This section looks for a longitudinal speed of sound of 5.97 km/s, within 0.20 km/s, among 12 crystals of space group P2_1. We compute the longitudinal speed of sound of each candidate separately, with PBE in VASP. The volume per atom of each candidate is known from earlier calculations. The values are listed below.

```
candidate  volume per atom (Å³)
Ru2Sb2TeS                 20.79
NiRuSi2                   12.31
HfSiN2O                   15.85
ZrSiN2O                   16.08
ZrGeO4                    10.97
CsSbH2O4                  18.57
LuNbO4                    11.79
Zr2TeSO2                  17.37
CsAsH2O4                  17.05
HfWO4                     11.11
LuTaO4                    11.76
TiSiN2O                   14.39
```

The choice follows a trend seen in earlier results for crystals of space group P2_1. Those with a larger volume per atom mostly have a lower longitudinal speed of sound.

The first candidate is ZrGeO4. Its longitudinal speed of sound comes out at 6.63 km/s. Since the result is too high, LuNbO4 comes next. Its volume per atom of 11.79 Å³ is larger. The calculation gives 5.81 km/s. This is the crystal that was sought.